At which share of Se replaced by Te does SnPbSeS (R3m) have a lattice parameter b of 4.277 Å? A deviation of up to 0.007 Å is accepted. The search uses r2SCAN+rVV10 calculations run in the unnamed code. Only the settings 0, 33.3, 66.7 and 100 % are available for runs.

The first setting is 0 %. It yields 4.213 Å. Step one took the extreme setting. The value came out too low. This leaves settings on a single side. 33.3 % is chosen next. The result is 4.272 Å. The target of 4.277 Å is met within the tolerance. The search stops here.